The aim is to find the biaxial strain in the (0001) plane that brings the band gap of SnSeS (P3m1) to 0.609 eV with a tolerance of 0.020 eV. Calculations are carried out at the r2SCAN+D3(BJ) level in VASP 6.6.1. The search is restricted to the discrete settings -2.4, -1.2, 0, +1.2 and +2.4 %.

An initial run at −2.4 % yields 0.491 eV.

With the extreme setting yielding an insufficient value in the first run, the remaining candidates all lie on a single side. The subsequent calculation at −1.2 % returns 0.611 eV.

This value meets the target within the tolerance, and no further calculations are required.

Interpolation between runs places the exact target of 0.609 eV at approximately −1.22 %.